The volume per atom of TiSn3Se3S5 (P3m1) as a function of strain along [1-100] under uniaxial stress

We seek the strain along [1-100] under uniaxial stress that brings the volume per atom of TiSn3Se3S5 (P3m1) to 22.376 Å³. The tolerance is 0.030 Å³. Calculations use PBE+D3(BJ) in GPAW. Calculations are available only at -2.4, -1.2, 0, +1.2 and +2.4 %.

Run one uses 0 % and gives 22.640 Å³. Because stretching a crystal usually gives it more volume, a result that is too high points to -2.4 %. That setting gives 22.373 Å³.

The target is reached within the tolerance. In total, two runs were made. An interpolation between the runs places exactly 22.376 Å³ at about -2.37 %.